Tuning the density of SrO2 (I4/mmm) through the strain along [100] under uniaxial stress

Which strain along [100] under uniaxial stress gives SrO2 (I4/mmm) a density of 4.802 g/cm³? A result within 0.004 g/cm³ counts as a hit. Runs are made with r2SCAN in the unnamed code. The calculations can be done only at -2, -1, 0, +1 and +2 %.

A first run at 0 % gives 4.755 g/cm³. Our value is too low. It is known that stretching a crystal usually lowers its density. This points to −1 % as the next setting. With −1 %, the value is 4.777 g/cm³. Draw a straight line through the last two results. It meets the target near −2.1 %. The closest setting we can use is −2 %, which gives 4.799 g/cm³. The value lies within the tolerance. We stop after three runs.